### The strain normal to the plane of Si5Ge5Pb2 (P3m1) as we varied the biaxial strain in the (0001) plane

What we set out to find was the biaxial strain in the (0001) plane that brought the strain normal to the plane of Si5Ge5Pb2 (P3m1) to 0.797 % within 0.100 %, using PBEsol calculations in CP2K. Only the settings -1.6, -0.8, +0.8 and +1.6 % are admissible for the calculations.

We opened with a run at +0.8 %. It returned -0.413 %. Since a crystal that is stretched in a plane usually gets thinner across it, and our value was too low, we went to -0.8 % next. It came out at 0.453 %. We drew a straight line through the last two points, which hit the target near -1.44 %. We ran at -1.6 %, the closest setting we had, and got 0.998 %. We had bracketed 0.797 % between the neighbouring settings -1.6 % and -0.8 %, but both results missed it by more than the tolerance. -1.6 % was the closer, with 0.998 %. If we drew a straight line between the two, it met the target at around -1.30 %.